We want the biaxial strain in the (001) plane that brings the minimum direct gap of TaNbAl2O8 (Cm) to 3.785 eV, with a tolerance of 0.007 eV. To find it, we run calculations with PBE in GPAW at several settings. The available settings are limited to -1.5, -0.75, 0, +0.75 and +1.5 %.

The first run, at 0 %, gives 3.832 eV. Since the result is too high and one point says nothing about the trend, we also try +0.75 %. This gives 3.799 eV. Still short of the target after a step in the right direction. We try +1.5 %, further on, and get 3.763 eV. The target of 3.785 eV lies between the results for +0.75 % and +1.5 %, which are neighbours among the available settings, but neither result is within the tolerance. The closest is +0.75 %, with 3.799 eV. A straight line between the two results would reach the target at about +1.04 %.